The task: find the biaxial strain in the (110) plane at which WSi2 (I4/mmm) has a density of 9.854 g/cm³, to within 0.050 g/cm³. Each run is an LDA+SOC calculation in the unnamed plane-wave code. The choice is limited to -3, -1.5, 0, +1.5 and +3 %, the only settings at which runs can be made.

A first run at +3 % gives 9.633 g/cm³. So far the result is too low. We know that stretching a crystal usually lowers its density, so we move to 0 % and get 10.115 g/cm³. From the last two runs, a linear estimate puts the target at about +1.6 %. At +1.5 %, the nearest available setting, the result is 9.869 g/cm³. This is within the tolerance, so the search stops here.